Tuning the mean nearest-neighbour distance of Ag (fcc) by thickness of a film with (110) faces

The aim is to find the thickness of a film with (110) faces at which the mean nearest-neighbour distance of Ag (fcc) reaches 2.743 Å, within 0.002 Å. Calculations with LDA in GPAW 26.7.0 are used to answer this. Calculations are available only at 4.2, 5.7, 7.1 and 8.5 Å, so the question can be answered only for these settings.

For the first run, at 4.2 Å, the value obtained is 2.732 Å. Because the opening run at the extreme end of the range already produced a value below the target, the search could move in one direction only. At 7.1 Å the result was 2.760 Å. Between 4.2 Å and 7.1 Å the value passes the target, so the calculation continues at 5.7 Å, giving 2.743 Å. In total three runs were needed, as this result falls within the tolerance.